Calculations with PBEsol in VASP 6.6.1 are used to track down the share of Se replaced by O at which the entropy at 298 K of ZnSe (zinc blende) comes to 33.7 J/(K·mol of atoms), allowing a margin of 0.7 J/(K·mol of atoms). Because runs can only be performed at 0, 25, 50, 75 and 100 %, the question comes down to choosing among these settings.

The first run, at 50 %, gives 30.9 J/(K·mol of atoms).

Too low, then. With just one result there is no telling which way to turn, so the search tries 75 % next and obtains 26.7 J/(K·mol of atoms).

A linear estimate from the last two runs points to roughly 33 %, so the next run uses the nearest available setting, 25 %, and yields 33.6 J/(K·mol of atoms).

This is within the tolerance of the target value, so no further runs are needed.